This search looks for the thickness of a film with (100) faces at which the ionisation energy of InHO2 (Pmn2_1) equals 8.04 eV, to within 0.02 eV. All runs are done with HSE06@PBE in GPAW. The crystal structures were relaxed beforehand with PBE. The search is limited to the settings 6.7, 10, 13.3 and 16.7 Å, since runs are possible there and nowhere else.

The first setting is 10 Å, and it gives 7.82 eV. Too low so far. To learn the direction, a second run is made at 13.3 Å, giving 7.76 eV. The last step went the wrong way. The next run is on the other side, at 6.7 Å, and gives 8.05 eV. That lies within the tolerance around the target of 8.04 eV. The search stops here.